The question for CdHgBr2Cl2 (P2_1/m) is this: at which strain along [010] under uniaxial stress does its transverse strain come to −0.42 %, within 0.05 %? Calculations with PBE+D3(BJ) in GPAW 26.7.0 will tell us. The only settings at which we can run the calculation are -1.6, -0.8, +0.8 and +1.6 %.

Starting at −0.8 %, we obtain 0.28 %. To correct a value that is too high, we use the fact that a crystal that is stretched in one direction usually shrinks across it. It points to +1.6 % as the next setting, for which we find −0.51 %. The results at −0.8 % and +1.6 % bracket the target. We therefore run at +0.8 %, between the two, and obtain −0.28 %. The target of −0.42 % falls between the results for +0.8 % and +1.6 %, two adjacent settings, and neither is close enough to count. We therefore report the closer one, +1.6 %, with −0.51 %, and note that a linear estimate puts the target at about +1.29 %.